Which of 15 point defects in crystals that contain oxygen has a change in volume per atom of 0.95 %, within 0.20 %? The change in volume per atom is calculated with r2SCAN in the unnamed plane-wave code, one candidate at a time.

Previous calculations supply the distance to the site's neighbours for all candidates. They are collected in the following table.

| candidate | crystal structure | defect | mean distance to neighbours (Å) |
|---|---|---|---|
| Mg3ZnO4 | Pm-3m | In-doped, cell of 32 atoms | 2.221 |
| LiTaO3 | R3c | Co-doped, cell of 40 atoms | 1.934 |
| VO2 | P4_2/mnm | Lu-doped, cell of 24 atoms | 2.156 |
| CoPtO2 | R-3m | 25% Ni | 1.952 |
| La3GaO | Pm-3m | Cl-doped, cell of 40 atoms | 2.679 |
| Ag5Pb2O6 | P-31m | Bi-doped, cell of 26 atoms | 2.328 |
| LiNb3O8 | Cmcm | Cd-doped, cell of 48 atoms | 2.044 |
| HfO2 | Pbca | F-doped, cell of 48 atoms | 2.310 |
| SrNi4O8 | R-3m | 6.25% Co | 1.893 |
| Ca3InO | Pm-3m | Hf-doped, cell of 35 atoms | 2.109 |
| Mg2SiO4 | P-3m1 | B-doped, cell of 42 atoms | 1.495 |
| Mg2GeO4 | spinel | S-doped, cell of 56 atoms | 2.094 |
| WMoO6 | P4/mmm | V-doped, cell of 32 atoms | 1.870 |
| YNbO4 | C2/c | 3.12% N | 1.967 |
| Al3GaO6 | Cm | H-doped, cell of 40 atoms | 2.159 |

Guide for the search: in earlier results for point defects in crystals that contain oxygen, a larger distance to the site's neighbours mostly came with a larger change in volume per atom. First comes V-doped WMoO6, whose change in volume per atom is −1.06 %. The value falls short of the target. A crystal with a larger distance to the site's neighbours is next, Hf-doped Ca3InO with 2.109 Å, and it gives −1.24 %. The rule of thumb fails for Hf-doped Ca3InO, whose result moved away from the target. The distance to the site's neighbours is therefore not the only thing that counts. Since the target is undershot, the next candidate is F-doped HfO2, whose distance to the site's neighbours is larger at 2.310 Å, and it returns 0.54 %. A straight line through the last two results puts the target at a distance to the site's neighbours of about 2.356 Å. Of the remaining candidates, Bi-doped Ag5Pb2O6 comes nearest, at 2.328 Å, and gives 1.03 %. That meets the tolerance. The search ends here after four runs.